This search looked among 10 films that contain hafnium for one with a density of states near the Fermi level of 0.69 states/eV per atom, within 0.05 states/eV per atom, calculating one candidate after another with PBEsol in GPAW.

Earlier calculations had already given the mean nearest-neighbour distance of every candidate. These values are listed below.

```
candidate            crystal structure                     film  mean nearest-neighbour distance (Å)
HfVAs(001)                           –   7 Å, As at the surface                               2.6309
HfTi3(0001)                   P6_3/mmc                    9.3 Å                               2.7576
Hf4CuAg(100)                      C2/m                    5.7 Å                               2.7752
HfIr3(111)                           –   9 Å, Hf at the surface                               2.7182
HfNiSiGe(100)                   Pmn2_1                    7.8 Å                               2.4348
HfGaCo(10-10)                    P-62m                   17.9 Å                               2.5137
ZrHf2WC4(010)                     C2/m                    8.0 Å                               2.1434
Hf2TaC3(001)                      Immm                   14.5 Å                               2.2172
HfTi2Ta2Si2Ge2(001)                  –  13 Å, Ti at the surface                               2.6277
Hf2TiC3(10-10)                   P-3m1                    8.3 Å                               2.1294
```

Previous results for films that contain hafnium indicated that the density of states near the Fermi level mostly rose with the mean nearest-neighbour distance, those with a larger mean nearest-neighbour distance having a higher density of states near the Fermi level. The search followed this. First, HfTi2Ta2Si2Ge2(001) was calculated: 0.97 states/eV per atom. Since the value exceeded the target, HfGaCo(10-10), with its smaller mean nearest-neighbour distance of 2.5137 Å, was taken next, giving 0.75 states/eV per atom. Drawing a straight line through the last two results gave a mean nearest-neighbour distance of about 2.4826 Å. HfNiSiGe(100), at 2.4348 Å, was closest among those left and gave 0.45 states/eV per atom. Across three runs, the best result was 0.75 states/eV per atom, obtained for HfGaCo(10-10). The results and the rule guiding the search indicated that the wanted crystal should have a mean nearest-neighbour distance between 2.4348 Å and 2.5137 Å. Since no untried candidate lay in that range, the search was ended there.